Out of 13 sheets that contain chlorine, we look for one with an electron affinity of 5.23 eV, within 0.10 eV, and compute the electron affinity one candidate at a time with PBEsol in GPAW. Before these calculations, we relax the crystal structures with a different method, PBE. Earlier calculations tell us the band gap of all the candidates. Let us write them down.

| candidate | band gap (eV) |
|---|---|
| ScFeCl6 | 0.782 |
| LiInCl4 | 3.392 |
| LiScCl4 | 3.059 |
| LiAlCl4 | 4.519 |
| LiGaCl4 | 3.247 |
| CdSn2PbCl8 | 2.665 |
| Zn3SiGe2Cl18 | 2.389 |
| ZnGeCl6 | 2.495 |
| ScCl3 | 3.860 |
| FeCl3 | 0.404 |
| SnPbCl4 | 2.380 |
| CdSnCl4 | 2.953 |
| CuAuCl2O4 | 0.940 |

For sheets that contain chlorine, earlier results tell us something useful: when the band gap is larger, the electron affinity is mostly smaller. So we let the band gap steer the search.

First up is LiGaCl4. It comes out at 4.59 eV. The result is below the target, so we go for a smaller band gap. With ZnGeCl6, at 2.495 eV, we get 5.25 eV. That is the one we want, so we stop the search after two runs.